### Which of the crystals that contain germanium has the formation energy I want?

Which of 12 crystals that contain germanium has a formation energy of -0.2934 eV/atom, within 0.0400 eV/atom? I calculated the formation energy with SevenNet-l3i5 in SevenNet, one candidate at a time. Earlier calculations already give the volume per atom of each candidate, and I have collected them in the table below.

```
candidate              volume per atom (Å³)
Ge9Sn2C (Cm)                          23.31
GeSn (NiAs type)                      25.09
Si2Ge3Sn3 (Cm)                        26.71
TiGeO4 (Cmmm)                         10.22
Zr2SiGe (P2_1/m)                      18.42
Zr3Co3Si2Ge (P-6)                     15.06
La6ZnGeC2 (P4/mmm)                    28.02
TiVGe4 (F222)                         15.52
GeTe (R3m)                            28.43
GeSn (wurtzite)                       29.15
ZnGeAs2 (R3m)                         23.75
ZnCu2GeSe2S2 (Pmn2_1)                 20.77
```

For crystals that contain germanium, earlier results show a clear tendency: a larger volume per atom mostly comes with a higher formation energy. I let this guide the choice. The search opens with TiGeO4, whose formation energy turns out to be -2.3159 eV/atom. Since the value is too low, I chose La6ZnGeC2, with a volume per atom of 28.02 Å³, which is larger. The result is -0.2844 eV/atom. That value is what I was looking for, so the search ends with this crystal.